We look for the pressure that brings the volume per atom of CsLiZnF4 (P4/mmm) to 14.87 Å³, allowing a deviation of 0.10 Å³. The runs are r2SCAN calculations carried out in VASP. Calculations are available only at 0, 2, 4, 6 and 8 GPa, so the answer has to be chosen from among these settings.

The first run, at 2 GPa, gives 15.37 Å³. As the value we have is too high, we use the fact that pressure lowers the volume per atom to decide where to go next. This points to 4 GPa, for which the calculation gives 14.84 Å³. This meets the target of 14.87 Å³ within the tolerance, which ends the search.